### The minimum direct gap of crystals that contain lithium and selection of a candidate with the target value

Among 12 crystals that contain lithium, the one with a minimum direct gap of 1.0 eV, within 0.1 eV, was sought. The minimum direct gap was calculated for one candidate at a time at the optB88-vdW level with VASP. The atomic positions and cell parameters had been optimized with PBEsol before these calculations were performed. For each candidate, the mean atomic mass is already known and is given in the table below.

| candidate | structure | mean atomic mass (u) |
|---|---|---|
| Li2TaNbO6 | R-3 | 38.37 |
| KLiTe | P4/nmm | 57.88 |
| LiZr2BiSe6 | Pmm2 | 87.22 |
| SrLiHfBiO6 | F-43m | 57.80 |
| NaLiTe | P4/nmm | 52.51 |
| Li4TaNb2BiO12 | R3 | 39.77 |
| LiGaW2O8 | P2/c | 47.69 |
| LiAgS2 | Pnnm | 44.73 |
| Li3AsO4 | Pmn2_1 | 19.97 |
| Li4SiCS6 | C2 | 21.68 |
| LiInPI | R3m | 69.91 |
| BaLiAgGeSe4 | I-4 | 80.08 |

For crystals that contain lithium, earlier results indicate that the minimum direct gap is mostly smaller when the mean atomic mass is higher. This relation was applied in selecting the candidates. For Li3AsO4, the first candidate, the minimum direct gap was calculated as 4.4 eV. The result lay above the target. Accordingly, a candidate with a higher mean atomic mass was selected, namely BaLiAgGeSe4 (80.08 u), which gave 0.7 eV. Fitting a straight line to the last two results pointed to a mean atomic mass of about 75.21 u. Next was LiInPI, with 69.91 u, the nearest available. Result: 1.0 eV. With this value, the crystal sought was found, and no further candidates were examined.